The task is to determine the strain along [100] under uniaxial stress that brings the Fermi velocity of VNiPt (Imm2) to 3.94 ×10⁵ m/s ± 0.03 ×10⁵ m/s, by calculations with LDA in FLEUR. All structures had been relaxed with PBEsol before these calculations. Results can be obtained at -2, -1, 0, +1 and +2 %, but not at intermediate settings.

Run one is made at +1 % and gives 3.49 ×10⁵ m/s. This is too low, and one run does not show which direction to take. A second run at +2 % gives 3.35 ×10⁵ m/s. By a linear estimate from the two most recent runs, the target lies at about -2.2 %. At -2 %, the nearest available setting, the result is 3.94 ×10⁵ m/s. The target was 3.94 ×10⁵ m/s. This result is within the tolerance, so no further run is needed.